Target: a density of 6.95 g/cm³ (tolerance 0.02 g/cm³) for Zr3HfO8 (P1), adjusted through the biaxial strain in the (001) plane. Method: PBE, VASP 6.6.1. The computed settings are restricted to -4.5, -3, -1.5 and 0 %.

A first run was made at 0 %. It gives 6.72 g/cm³. Because stretching a crystal usually lowers its density and the present value is too low, setting -1.5 % was taken next. It gave 6.83 g/cm³. A linear estimate based on the last two runs gives about -3.1 %. Of the available settings, -3 % is closest. It yields 6.94 g/cm³. The deviation from the target of 6.95 g/cm³ is within the tolerance, and the search ends after three runs.